# Searching crystals that contain rubidium for a chosen mean nearest-neighbour distance

The search covers 11 crystals that contain rubidium, looking for one with a mean nearest-neighbour distance of 2.31 Å, within 0.07 Å. Each candidate is calculated separately with MACE-MPA-0 in MACE 0.3.16.

We already have the mean atomic mass of each crystal, as listed here.

| candidate | mean atomic mass (u) |
|---|---|
| RbKSeBr6 (P4/nmm) | 76 |
| RbKSn2O3 (R-3m) | 59 |
| CsRbI2 (R-3m) | 118 |
| Rb2KCr2AgO8 (P-3m1) | 39 |
| CsRbMg2Cl6 (P-6m2) | 48 |
| RbLaSi2O6 (P4/mmm) | 38 |
| RbBiS2 (R-3m) | 90 |
| CsRbK2Nb4O12 (I4/mmm) | 43 |
| CsRbSnBr6 (F-43m) | 91 |
| Rb3Sb (Fm-3m) | 95 |
| Rb2Ti2Cu2P3N (Fmm2) | 50 |

The search is guided by earlier results for crystals that contain rubidium, in which a higher mean atomic mass usually came with a larger mean nearest-neighbour distance.

For RbKSeBr6, the first candidate, the result is 2.87 Å.

Since the result is too high, the search turns to Rb2Ti2Cu2P3N, whose mean atomic mass is lower at 50 u. Its result is 2.33 Å.

This is the crystal the search was looking for, found after two runs.